Which pressure gives Co4Si3Ge (R3) a mean nearest-neighbour distance of 2.3204 Å within 0.0010 Å? Calculations with PBE in SIESTA answer this. Runs are restricted to 0, 2.5, 5 and 7.5 GPa, with no intermediate settings possible.

The first run, at 2.5 GPa, gives 2.3328 Å. The current value is too high. It is known that pressure usually brings the atoms closer together. Accordingly, 7.5 GPa comes next and yields 2.3207 Å. The tolerance is met, and the search concludes.